The aim is to find the strain along [001] under uniaxial stress at which the volume per atom of KLaTi2O6 (I-42m) equals 12.00 Å³ to within 0.01 Å³. I use PBEsol+U calculations carried out with SIESTA 5.4.2. I could only run calculations at -1, 0, +1 and +2 %, so the answer is restricted to these settings.

I start at -1 % and obtain 11.85 Å³.

At this point my result was too low. It is known that stretching a crystal usually gives it more volume, so the next setting I chose was +1 %, and it yielded 11.95 Å³.

From a linear estimate based on the last two runs, I expect the target near +2.0 %. I run the closest available setting, +2 %, and obtain 12.00 Å³.

The result agrees with 12.00 Å³ within the tolerance, which concluded the search. In total I made three runs.